Finding the biaxial strain in the (110) plane that gives GaN (zinc blende) the wanted volume per atom

For GaN (zinc blende), the volume per atom should come to 11.779 Å³, within 0.040 Å³, and the task is to find the biaxial strain in the (110) plane that does this. Calculations are made with PET-OMat-S in UPET 0.3.1. The setup allows runs at -2.4, -1.2, 0, +1.2 and +2.4 %, with no settings in between or beyond these.

Starting at −1.2 %, the calculation gives 11.548 Å³.

So far the result is too low. It is known that stretching a crystal usually gives it more volume. That points to 0 % as the next setting, and it gives 11.757 Å³. That is close enough to the target of 11.779 Å³, and the search stops after two runs.